The task is to find the share of Pb replaced by Pd that brings the mean nearest-neighbour distance of LaPb3 (Cu3Au type) to 3.466 Å within 0.030 Å. To this end, calculations were performed with PBEsol in Quantum ESPRESSO. It should be noted that results can be obtained only at 0, 33.3, 66.7 and 100 %.

The initial run was made at 66.7 % and produced 3.036 Å.
As the value is too low and the direction of the dependence is not yet known, a second run followed at 33.3 %, with the result 3.266 Å.
A linear estimate from the last two results places the target at about 4 %. The run was made at 0 %, the closest setting available, and yielded 3.450 Å.
This lies within the tolerance of the target, and the search is concluded after three runs.